### Control of the maximum zone-centre phonon frequency without LO shift of NiSi2 (fluorite) by way of the pressure

For NiSi2 (fluorite), the maximum zone-centre phonon frequency without LO shift is to be brought to 348.03 cm⁻¹, within 2.00 cm⁻¹, by varying the pressure. Calculations with PBE in CP2K supply the values. Results can be obtained at 0, 2, 4, 6 and 8 GPa, but not at intermediate settings.

A first calculation at 6 GPa yields 340.61 cm⁻¹. The result lies below the target. To learn which way to move, a second run is made at 2 GPa. It gives 324.97 cm⁻¹.

A straight line through the last two runs reaches the target at about 7.9 GPa. The nearest available setting is 8 GPa, which gives 347.88 cm⁻¹. The target was 348.03 cm⁻¹. This result is within the tolerance, so no further run is needed.